Which biaxial strain in the (001) plane gives Cu3AsS4 (Pmn2_1) a density of 4.31 g/cm³, to within 0.01 g/cm³? PBE runs in VASP settle this. The accessible settings are limited to -1, -0.5, 0, +0.5 and +1 %.

The search starts at -1 %, which gives 4.43 g/cm³. So far the value is too high, and stretching a crystal usually lowers its density. Hence the next run uses 0 %. Result: 4.37 g/cm³. A straight line through the last two runs reaches the target at about +1.00 %. The nearest available setting is +1 %, which gives 4.31 g/cm³. The target 4.31 g/cm³ is met within the tolerance, and the search ends.